## Protocol: the pressure needed for a target volume per atom of K2Br3 (R-3c)

The question is at which pressure the volume per atom of K2Br3 (R-3c) reaches 24.9 Å³, within 0.5 Å³. I answer it with PBEsol calculations in the unnamed code. I can run the calculations only at the following settings: 0, 2, 4, 6 and 8 GPa.

At 0 GPa, the first calculation yields 35.1 Å³. The last run left the value too high. Given that pressure lowers the volume per atom, the next setting should be 2 GPa. With it I get 30.3 Å³. The linear estimate from the last two runs is about 4.2 GPa. The closest setting is 4 GPa. It gives 28.0 Å³.

I estimate the target at about 6.7 GPa with a straight line through the previous two runs. Running at 6 GPa, the nearest setting, I obtain 26.4 Å³. A straight line through the last two runs reaches the target at about 7.9 GPa. The nearest available setting is 8 GPa, which gives 25.2 Å³. The result lies within the tolerance. I end the search after five runs.